Selecting among crystals that contain nitrogen by minimum direct gap

The question here is which of 10 crystals that contain nitrogen has a minimum direct gap of 4.24 eV, within 0.10 eV, with the minimum direct gap calculated for one candidate at a time at the LDA level in ABINIT. All crystals were first relaxed at the r2SCAN level, and these structures were then used throughout.

Each candidate's mean atomic mass, known from the outset, is collected in the table that follows.

| candidate | structure | mean atomic mass (u) |
|---|---|---|
| Sc3GaIn4N8 | P3m1 | 48 |
| AlN | wurtzite | 20 |
| Ti2N2O | I4/mmm | 28 |
| YAl5N6 | P-3m1 | 26 |
| NaN3 | R-3m | 16 |
| Sc4InN5 | I4/m | 36 |
| In3BN4 | R-3m | 51 |
| Zr2N2O | I4/mmm | 45 |
| Li2HN | R3m | 7 |
| BN | zinc blende | 12 |

Earlier results for crystals that contain nitrogen show that those with a higher mean atomic mass mostly have a smaller minimum direct gap, and this trend guided the choice of candidates. Calculated first, Sc4InN5 has a minimum direct gap of 1.40 eV. Because the last value is too low, AlN is chosen next for its lower mean atomic mass of 20 u, yielding 4.28 eV. As this result meets the target within the tolerance, this crystal is the one being looked for, and the search was complete after two runs.